Among 8 crystals of space group P4/nmm that contain oxygen, one with a mean nearest-neighbour distance of 1.926 Å, within 0.020 Å, is wanted. Calculations with optB88-vdW in CP2K treat one candidate at a time. The mean atomic mass of every candidate is already known. The table lists it.

| candidate | mean atomic mass (u) |
|---|---|
| NiO | 37.3 |
| SnO | 67.4 |
| CdSnO2 | 65.8 |
| BiBrO | 101.6 |
| WO3 | 58.0 |
| CuO | 39.8 |
| MoSO | 48.0 |
| PtSO | 81.0 |

For crystals of space group P4/nmm that contain oxygen, previous results link the two properties. A higher mean atomic mass usually comes with a larger mean nearest-neighbour distance. This guides the choice. The search starts with PtSO. The result is 2.311 Å. Too high a result points to a crystal with a lower mean atomic mass. The choice is MoSO, with 48.0 u. It yields 2.276 Å. Since the value is too high, the next candidate should have a lower mean atomic mass. For NiO (37.3 u), the result is 1.916 Å. The result falls within the tolerance around the target. This crystal is therefore the one looked for, found after three runs.